The aim is to find the biaxial strain in the (110) plane that brings the in-plane stress of ZrTiN2 (P4/mmm) to 3.2 GPa, within a tolerance of 0.7 GPa. The calculations are carried out with PBEsol in VASP. It should be recorded that runs were possible at -1, -0.5, +0.5 and +1 % and at no other settings.

At +1 %, the result was 6.3 GPa. It is known that more stretching needs more tensile stress. As the present value is too high, the search moved to +0.5 %, which gave 3.3 GPa. The result agrees with the target of 3.2 GPa within the tolerance, so no further runs are needed. The search took two runs.